### A wanted effective hole mass among crystals of space group Cm: search notes

Target: an effective hole mass of 0.09 mₑ (tolerance 0.01 mₑ) among 8 crystals of space group Cm. I run r2SCAN in VASP on one candidate after another.

From earlier calculations I already have the minimum direct gap of each candidate:

| candidate | minimum direct gap (eV) |
|---|---|
| B6PN5 | 2.4 |
| AlGaIn2Sb4 | 0.4 |
| YSc4InN6 | 1.0 |
| Sc3Al3In2N8 | 2.3 |
| In2AsP | 0.5 |
| AlGaIn2As4 | 0.7 |
| Al2Ga3InAs6 | 1.0 |
| Al3Ga2In3P8 | 1.8 |

Earlier results for crystals of space group Cm show that those with a larger minimum direct gap mostly have a larger effective hole mass. I use this to choose the next candidate. I start with YSc4InN6: 0.43 mₑ. Too high. I switch to a smaller minimum direct gap, choosing AlGaIn2Sb4 at 0.4 eV: 0.07 mₑ. The linear estimate from the last two results is a minimum direct gap of roughly 0.4 eV. The closest remaining candidate is In2AsP, at 0.5 eV. Result: 0.09 mₑ. This is the crystal sought. Search finished after three runs.